This memo records a search for the share of Ba replaced by Pb at which BaCuTe2 (P4/nmm) reaches a lattice parameter a of 4.8542 Å, give or take 0.0080 Å. All runs use MACE-MPA-0 in MACE. For this check, calculations are possible at 0, 25, 50, 75 and 100 % only, and I cannot add intermediate settings.

My first setting was 0 %, which gives 4.9395 Å.

The first run was at the end of the setting range, and its value was too high. With only one direction left, I moved to 50 %, which gave 4.8515 Å. The result is within tolerance of the target, so no further runs are needed. Total: two runs.